### Finding the strain along [11-20] under uniaxial stress that gives MoP (WC type) a chosen Fermi velocity

The strain along [11-20] under uniaxial stress is varied until the Fermi velocity of MoP (WC type), calculated with PBE in VASP 6.6.1, lies within 0.1 ×10⁵ m/s of 5.7 ×10⁵ m/s. The choice is limited to 0, +1.2, +2.4 and +3.6 %, since runs are possible only there.

The first run, at 0 %, gives 6.0 ×10⁵ m/s.

At the first setting, which lies at one end of those available, the value is too high. It follows that the next candidate is +2.4 %. This run gives 5.7 ×10⁵ m/s. That lies close enough to the target of 5.7 ×10⁵ m/s, and the search stops here.